Using UPET with PET-OMAD-S+D3(BJ), I searched for the strain along [0001] under uniaxial stress at which the volume per atom of Zn3CdO4 (P3m1) comes to 12.577 Å³, within 0.006 Å³. For this check, the available settings are 0, +1.5, +3 and +4.5 %, so the answer has to come from one of those.

The first calculation, at 0 %, gives 12.539 Å³. The value so far is too low. Since stretching a crystal usually gives it more volume, the next run goes to +1.5 %, which gives 12.581 Å³. Close enough to the target of 12.577 Å³. Done after two runs.